At which biaxial strain in its plane does the film height of GaS (single layer) come to 4.519 Å, within 0.010 Å? We determine this with CHGNet 0.3.0 in the chgnet package. Calculations are possible at -3, -1.5, 0, +1.5 and +3 % and at no intermediate or further settings.

The search begins at 0 %, where the result is 4.657 Å.

To find the direction from a value that is too high, we add a run at +3 %, which yields 4.519 Å.

This lies within the tolerance of the target, so the search ends.